So we have 13 crystals that contain tellurium to pick from. Target Debye temperature: 208.10 K, tolerance 2.00 K. Calculations are PBEsol in VASP, one crystal at a time. The table lists the mean atomic mass for each candidate. We have those numbers already.

| candidate | structure | mean atomic mass (u) |
|---|---|---|
| Cd4Te2SeS | Pm | 102 |
| BiSbTe2Se | C2 | 133 |
| CdTe2 | Pa-3 | 123 |
| WTeS | F-43m | 114 |
| MgMn3Te4 | P-43m | 87 |
| Pb4TeSe2S | I4/mmm | 143 |
| Mg3Te2S | I-4m2 | 60 |
| ZnCd2HgTe4 | P-4m2 | 125 |
| PtTeS | F-43m | 118 |
| ZnCd3TeS3 | R3m | 78 |
| ZnCd2TeS2 | P3m1 | 80 |
| Ba4Te3S | Pm-3m | 121 |
| HgSnTeSe | Pmm2 | 131 |

For crystals that contain tellurium, a higher mean atomic mass mostly goes with a lower Debye temperature. That is what earlier results show. So it guides our choice.

We start with BiSbTe2Se. Its Debye temperature comes out at 105.76 K. Too low. So next we want a lower mean atomic mass. That's Mg3Te2S, at 60 u. It gives 210.07 K. Good. This is the crystal we wanted.